At which biaxial strain in the (0001) plane does the mean nearest-neighbour distance of Ta2Nb3N5 (P-6m2) come to 2.220 Å, within 0.001 Å? This is answered with calculations in VASP 6.6.1, using PBE. We can run calculations at the following settings only: -2.25, -1.5, -0.75 and 0 %.

A first calculation at 0 % yields 2.234 Å. At this point the value is too high. The relevant fact is that stretching a crystal usually moves its atoms apart. This points to -0.75 % as the next setting. The run gives 2.227 Å. A straight line through the two latest runs suggests about -1.50 %. The run is made at -1.5 %, the closest available setting. It gives 2.220 Å. That meets the target of 2.220 Å. No further runs are needed.